A crystal with an elastic constant C11 of 491.86 GPa, within 6.00 GPa, was searched for among 10 crystals of space group P4/mmm. To this end, the elastic constant C11 was computed with UPET 0.3.1, using PET-OMat-S, for one candidate at a time. The following table lists the candidates together with their mean nearest-neighbour distance, taken from earlier calculations.

\begin{tabular}{lr}
\hline
candidate & mean nearest-neighbour distance (Å) \\
\hline
ZnAl3Co12 & 2.52 \\
TiAl5Ir & 2.60 \\
MgCuPI & 2.73 \\
KGdMo2O6 & 2.17 \\
Al3Ni5Ge2 & 2.52 \\
Ti4CN3 & 2.12 \\
CoNiB2 & 2.15 \\
MnFe2CoNi8 & 2.49 \\
HfAl & 2.98 \\
MnFe2CoPt2 & 2.58 \\
\hline
\end{tabular}

Candidates were selected with the help of earlier results for crystals of space group P4/mmm, which show that a larger mean nearest-neighbour distance mostly coincides with a lower elastic constant C11.

The first candidate was KGdMo2O6, for which an elastic constant C11 of 201.32 GPa was obtained.

A crystal with a smaller mean nearest-neighbour distance was required, since the result was too low. For Ti4CN3, with 2.12 Å, the calculation yielded 488.42 GPa.

This crystal is therefore the one that was sought, and the search was ended.